At which biaxial strain in its plane does the electron affinity of ZrHf2Se6 (single layer) reach 5.076 eV, within 0.008 eV? This is answered with PBEsol calculations in GPAW. Runs are available only at -1.5, 0, +1.5 and +3 %.

The first run, at +1.5 %, gives 5.061 eV. Too low. With one run the direction is unknown, so a second run is made at +3 %: 5.023 eV. Wrong direction. The next run, at -1.5 %, gives 5.145 eV. Between -1.5 % and +1.5 % lies the target. At 0 % the value is 5.102 eV. The search ends without a match. Settings 0 % and +1.5 % are adjacent and bracket the target of 5.076 eV. Neither result is within tolerance. Closest: +1.5 %, with 5.061 eV. A straight line between them gives about +1.0 %.